Identification of a crystal with a prescribed formation energy among crystals that contain vanadium

The task is to identify which of 10 crystals that contain vanadium has a formation energy of -0.23 eV/atom within 0.02 eV/atom. Candidates are calculated one after another with MS2, using GPAW.

The following table lists the mean nearest-neighbour distance of the candidates as determined in earlier calculations.

```
candidate             mean nearest-neighbour distance (Å)
V3Al (Fm-3m)                                         2.61
VCu3Se4 (P-43m)                                      2.37
VS (WC type)                                         2.38
VFeSb (half-Heusler)                                 2.48
TaVC2 (P-6m2)                                        2.13
VCu3S4 (P-43m)                                       2.25
VCu3Te4 (P-43m)                                      2.53
V2AlRe (Heusler)                                     2.62
VAlRe2 (F-43m)                                       2.63
TiV (WC type)                                        2.77
```

In earlier results for crystals that contain vanadium, the mean nearest-neighbour distance and the formation energy mostly increase together. This relation, limited to crystals that contain vanadium, served as a guide in the search. Starting with TiV, a value of 0.22 eV/atom is obtained. This result is too high, so a crystal with a smaller mean nearest-neighbour distance is taken next: VFeSb, with a mean nearest-neighbour distance of 2.48 Å. It gives -0.23 eV/atom. This crystal is thus the one sought, and no further candidates were calculated. In total, two runs were made.